The target was a mean nearest-neighbour distance of 2.5379 Å for Y3C2Br (P-3m1), within 0.0020 Å, reached by varying the biaxial strain in the (0001) plane. The calculations used LDA in VASP. Runs were possible only at -1.5, -0.75, 0, +0.75 and +1.5 %.

At -0.75 %, the first run gave 2.5112 Å.
The value so far was too low. Since stretching a crystal usually moves its atoms apart, the next run used +0.75 %, which gave 2.5285 Å.
A straight line through the last two runs reached the target at about +1.57 %. The nearest available setting, +1.5 %, gave 2.5372 Å.
That met the target of 2.5379 Å within the tolerance, which closed the search.